This search looks for the biaxial strain in its plane at which NaBiCl4 (single layer) has a minimum direct gap of 3.45 eV, within 0.01 eV. Each run uses LAK in VASP. The input structures had been relaxed with PBEsol. Runs are available only at 0, +1, +2 and +4 %.

Run one is at 0 % and gives 3.68 eV.

The starting setting was the most extreme one available. Its value exceeded the target. Settings on the far side do not exist, so the search moved the other way. With +2 %, the value is 3.56 eV.

The last two runs, joined by a straight line, point to about +3.8 %. The next run is at +4 %, the nearest setting. It gives 3.45 eV.

This is within the tolerance of the target, so the search stops.